The task is to find the pressure at which Mo5SiB2 (I4/mcm) has a lattice parameter a of 6.0104 Å, within 0.0030 Å. Calculations with r2SCAN in GPAW 26.7.0 provide the answer. Only the settings 0, 2.5, 5, 7.5 and 10 GPa are available for runs.

The first run, at 0 GPa, gives 6.0264 Å. The current value is too high. From physics we know that pressure usually shortens the lattice parameters, so 2.5 GPa is the sensible next choice. It yields 6.0101 Å. This lies within the tolerance, so the search stops.